We want the mean nearest-neighbour distance of Ge2SiN4 (Cc) to come to 1.7774 Å, give or take 0.0009 Å, by changing the biaxial strain in the (001) plane. Each run is a calculation with PET-OMAD-S in UPET 0.3.1. Only the following settings are available for runs: -1.5, -0.75, 0, +0.75 and +1.5 %.

A first calculation at +1.5 % yields 1.7904 Å.

Here stretching a crystal usually moves its atoms apart. With the value so far too high, that places the next run at +0.75 %, and the result there is 1.7870 Å.

A straight line through the last two runs reaches the target at about −1.37 %. The nearest available setting is −1.5 %, which gives 1.7719 Å.

If the value changes linearly, the target lies at about −0.68 %. So we take −0.75 %, the nearest setting, and find 1.7775 Å.

We have reached the target of 1.7774 Å within the tolerance, which ends the search.